We searched for the number of layers at which the ionisation energy of HfS2 (CdI2 type) equals 6.322 eV to within 0.004 eV. All runs used PBE+D3(BJ) as implemented in GPAW 26.7.0. No setting other than 1, 2, 3 and 5 layers is accessible to the calculations.

The first run, at 3 layers, gave 6.311 eV. The value was too low, but one run cannot show the direction. We therefore ran a second calculation at 1 layer and obtained 6.338 eV. With the target between the results at 1 layer and 3 layers, the next run was placed at 2 layers. It yielded 6.320 eV. This meets the tolerance. In total, the search required three runs.